For GaIn3Se4 (single layer), we look for the biaxial strain in its plane that gives a band gap of 1.41 eV, accepting a deviation of 0.03 eV. The runs are done with VASP at the PBEsol level. Keep in mind that calculations are possible at 0, +1, +2 and +4 % and at no other settings.

The starting point is 0 %, with a result of 1.60 eV.

The first run used a setting at one end of the available range, and its result came out too high. Only settings on one side are left to try, so the next run uses +1 %. It gives 1.43 eV. The result is within the tolerance, which completes the search. In total we made two runs.